Finding the biaxial strain in the (111) plane that gives NbC (rock salt) a set density

Using PBEsol in SIESTA 5.4.2, we searched for the biaxial strain in the (111) plane giving a density of 7.78 g/cm³ for NbC (rock salt), to within 0.01 g/cm³. Runs were possible only at -0.8, 0, +0.8 and +1.6 %.

At 0 %, the first result was 7.87 g/cm³. +0.8 % came next and gave 7.79 g/cm³. It was chosen because the value had been too high and stretching a crystal usually lowers its density. This met the target of 7.78 g/cm³ within the tolerance after two runs in total.